Adjusting the biaxial strain in the (001) plane to set the volume per atom of Al6CuAg (P4/mmm)

The search concerned Al6CuAg (P4/mmm): at which biaxial strain in the (001) plane would its volume per atom be 15.29 Å³, within 0.02 Å³? It was carried out with PET-OMAD-S in UPET 0.3.1. Only the settings -0.8, 0, +0.8 and +1.6 % were open to calculation.

The value obtained in the first run, at +0.8 %, was 15.54 Å³. The current result was too high. As stretching a crystal usually gives it more volume, the setting was moved to 0 %, where the value came out at 15.41 Å³. A straight line through the two most recent runs met the target at roughly -0.74 %. Since -0.8 % was the nearest available setting, it was taken next. It gave 15.28 Å³. Since the value was within the tolerance, the search concluded, having required three runs in all.